**Search over thickness of a film with (100) faces for a prescribed density of states near the Fermi level in SrCu2Sb2 (P4/nmm)**

The aim is to find the thickness of a film with (100) faces at which the density of states near the Fermi level of SrCu2Sb2 (P4/nmm) equals 0.449 states/eV per atom to within 0.007 states/eV per atom. Calculations were performed with PBE in VASP. Within this data set, the setting takes the values 4.6, 6.9, 9.2 and 11.5 Å only.

Starting at 11.5 Å, the calculation gives 0.315 states/eV per atom. An end setting was used first and its value is too low. Only one side is left to search, and 6.9 Å comes next, with 0.417 states/eV per atom.

Moving on in the same direction to 4.6 Å gives 0.445 states/eV per atom. With this result inside the tolerance, the search is complete. It required three runs.